At what biaxial strain in the (100) plane does the band gap of SnS (Pnma) come to 1.05 eV, within 0.02 eV? Calculations with rVV10 in Quantum ESPRESSO 7.5 answer this. The available settings are limited to -2.4, -1.2, 0, +1.2 and +2.4 %.

Our first try is at 0 %, which gives 0.93 eV.
Too low so far. To see which way the value moves, we make a second run at +1.2 %, which gives 1.00 eV.
From a straight line through the previous two runs, the estimate is about +2.1 %. The next run is at +2.4 %, as near to it as we can get, giving 1.08 eV.
Neither +1.2 % nor +2.4 %, which are neighbours among the settings, gives a result within the tolerance, although the target of 1.05 eV lies between their results. The closest is +2.4 %, with 1.08 eV. A straight line between the two points reaches the target at about +1.9 %.